Here the pressure is varied until the calculated lattice parameter a of AlGa5As4P2 (R3) lies within 0.0100 Å of 6.7902 Å. All runs use PBEsol in VASP. The available settings are 0, 2, 4 and 6 GPa, and runs at any other setting are not possible.

The search begins at 6 GPa, where the calculation gives 6.6628 Å. The value obtained so far is too low. Because pressure usually shortens the lattice parameters, the search moves to 2 GPa, which gives 6.7635 Å. The linear estimate from the last two runs is about 0.9 GPa. Taking the nearest available setting, 0 GPa, the calculation gives 6.8220 Å. No available setting meets the tolerance. The target of 6.7902 Å lies between the results of the neighbouring settings 0 GPa and 2 GPa, but both miss it by too much. Of the two, 2 GPa comes closest with 6.7635 Å, and linear interpolation places the target at roughly 1.1 GPa.